### Searching crystals of three elements for a given density

Problem: which of the 13 crystals of three elements has a density of 9.0 g/cm³, to within 0.3 g/cm³? The density is calculated with PBE in VASP, one candidate at a time. Each candidate's mean atomic mass is already available and is listed here.

\begin{tabular}{lrr}
\hline
candidate & structure & mean atomic mass (u) \\
\hline
NaTa3O3 & Cm & 87.69 \\
Cu2BiS2 & I4/mmm & 80.04 \\
Al2InN3 & P3m1 & 35.13 \\
PtSiPb3 & cubic perovskite & 168.95 \\
MgZn5O6 & P3m1 & 37.27 \\
ZrHf2C3 & P-6m2 & 80.71 \\
CdSiP2 & I-42d & 50.61 \\
Mg2ZnS3 & I-4m2 & 35.03 \\
Zr3TiB4 & Pm & 45.60 \\
AlCd2O & P4/mmm & 66.95 \\
ScGaO & P4/nmm & 43.56 \\
RbNaP3 & P6\_3/mmc & 40.28 \\
Ba4Sb2N & I4/mmm & 115.26 \\
\hline
\end{tabular}

For crystals of three elements, earlier results show the density is mostly higher where the mean atomic mass is higher. That points the way.

First, Ba4Sb2N: 5.1 g/cm³. Below target, so the next candidate has a higher mean atomic mass. This is PtSiPb3, at 168.95 u, giving 8.9 g/cm³. The result agrees with the target of 9.0 g/cm³ within the tolerance, so this is the crystal sought.